From 11 tantalum-doped crystals, a crystal is to be identified whose substitution energy is -1.53 eV, within 0.20 eV. The substitution energy is obtained one candidate at a time from PBEsol calculations in VASP 6.6.1.

Earlier calculations give the following values of change in volume per atom for the candidates.

\begin{tabular}{lrrr}
\hline
candidate & crystal structure & defect & change in volume (\%) \\
\hline
WMoO6 & Cmcm & Ta-doped, cell of 32 atoms & 0.7 \\
W2MoN3 & P-6m2 & Ta-doped, cell of 24 atoms & 0.6 \\
ZrTi2N3 & P-3m1 & Ta-doped, cell of 24 atoms & -1.1 \\
NbCo4Mo & F-43m & Ta-doped, cell of 24 atoms & 0.0 \\
VO2 & P4\_2/mnm & Ta-doped, +1.6\% biaxial strain in the (001) plane, cell of 24 atoms & 2.3 \\
YIr2Si2 & P4/nmm & Ta-doped, cell of 30 atoms & -1.4 \\
TiAl4Ag2Mo & P4/mmm & Ta-doped, cell of 32 atoms & 0.9 \\
LiNbZnO4 & P4\_122 & Ta-doped, cell of 28 atoms & 0.1 \\
ZrNbO4 & P-4m2 & Ta-doped, cell of 24 atoms & -0.4 \\
ScCo3B2 & P6/mmm & Ta-doped, cell of 36 atoms & -0.6 \\
W7Mo & C2/m & Ta-doped, cell of 24 atoms & 0.4 \\
\hline
\end{tabular}

Among tantalum-doped crystals, the substitution energy has in earlier results mostly fallen as the change in volume per atom rises, and the search is guided accordingly.

1. For Ta-doped NbCo4Mo, the first candidate, the calculation gives -0.20 eV.
2. Since the value is too high, a candidate with a larger change in volume per atom is chosen, namely Ta-doped TiAl4Ag2Mo (0.9 %). The calculation gives 0.39 eV.
3. The result for Ta-doped TiAl4Ag2Mo moved away from the target, contrary to the rule of thumb. The change in volume per atom is therefore not all that determines the result. The search continues. As the value exceeds the target, the next candidate should have a larger change in volume per atom. This is Ta-doped VO2, at 2.3 %, which gives -1.65 eV.

This crystal therefore satisfies the condition, and the search ends after three runs.